Finding the thickness of a film with (10-10) faces at which MgTe (NiAs type) reaches a set electron affinity

The electron affinity of MgTe (NiAs type) should reach 4.361 eV within 0.020 eV. The thickness of a film with (10-10) faces is varied to find the point. Method: HSEsol, program: VASP. The crystal structures were relaxed beforehand with PBE. The choice is limited to 7.3, 11, 14.7 and 18.3 Å. Runs at other settings are not possible.

At 14.7 Å, the first calculation gives 4.270 eV. This is too low. One run does not show which way to go, so a second run is made at 7.3 Å. It gives 3.976 eV. The value moved away from the target. 18.3 Å, on the other side, gives 4.360 eV. This is within the tolerance. The search ends here.